This search looks for the pressure at which the band gap of CaO (rock salt) comes to 3.37 eV, within 0.01 eV, using LDA in VASP 6.6.1. We can run calculations only at 0, 4, 8, 12 and 16 GPa.

Starting at 0 GPa, the calculation gives 3.43 eV.

Because the first run already sits at an extreme setting and its value is too high, the search can only move in one direction. The next run takes 8 GPa and yields 3.38 eV. With 3.38 eV at 8 GPa, the result falls within tolerance, and the search stops after two runs.